The biaxial strain in the (0001) plane at which ZnSnO3 (R32) reaches a set minimum direct gap

This section looks for the biaxial strain in the (0001) plane that gives ZnSnO3 (R32) a minimum direct gap of 3.11 eV, within 0.01 eV. All runs use HSE06@PBE in GPAW 26.7.0. The structures used here come from an earlier relaxation with PBEsol. Calculations are available only at -2, -1, 0, +1 and +2 %.

The starting point is +1 %. There the value is 3.01 eV. The result is too low. A single run cannot show the direction. The next run is at -1 %, and it gives 3.11 eV. The target of 3.11 eV is reached within the tolerance. The search ends after two runs.